We screened 12 films that contain arsenic for an electron affinity of 4.446 eV, within 0.040 eV, by calculating one candidate at a time with PBE+D3 in SIESTA 5.4.2. The geometries were taken from an earlier relaxation with PBEsol.

Earlier calculations had provided the band gap for every candidate, as summarised in the following table.

\begin{tabular}{lrrr}
\hline
candidate & crystal structure & film & band gap (eV) \\
\hline
In5SbAs4(100) & I-4m2 & 8.8 Å & 0.824 \\
GaIn2As3(11-20) & P3m1 & 6.3 Å & 0.411 \\
AlIn2SbAs2(010) & Imm2 & 8.6 Å & 0.765 \\
Al3Ga2SbAs4(11-20) & R3m & 4.1 Å & 1.707 \\
AlGa2AsP2(11-20) & P3m1 & 7.8 Å & 1.191 \\
Al3AsP2(11-20) & P3m1 & 3.9 Å & 2.159 \\
Al2Ga3As5(010) & Cm & 8.1 Å & 1.096 \\
Ga5AsP4(11-20) & R3m & 3.9 Å & 1.821 \\
GaIn2As2P(010) & Imm2 & 4.2 Å & 1.112 \\
AlAs(110) & zinc blende & 6.0 Å & 0.246 \\
GaAlAs2(11-20) & P3m1 & 10.0 Å & 1.372 \\
Al3Ga2As3P2(100) & Imm2 & 4.0 Å & 1.857 \\
\hline
\end{tabular}

Previous results on films that contain arsenic showed the band gap and the electron affinity mostly moving in opposite directions, those with a larger band gap having a smaller electron affinity. This guided the search.

We began with AlIn2SbAs2(010), which gave 3.795 eV.

As the result was too low, AlAs(110) followed, with a smaller band gap of 0.246 eV. It gave 4.984 eV.

A linear estimate based on the last two results gave a band gap of about 0.481 eV. The candidate GaIn2As3(11-20), with 0.411 eV, was closest and resulted in 4.468 eV.

This value fell within the tolerance, so the crystal was accepted and the search was concluded.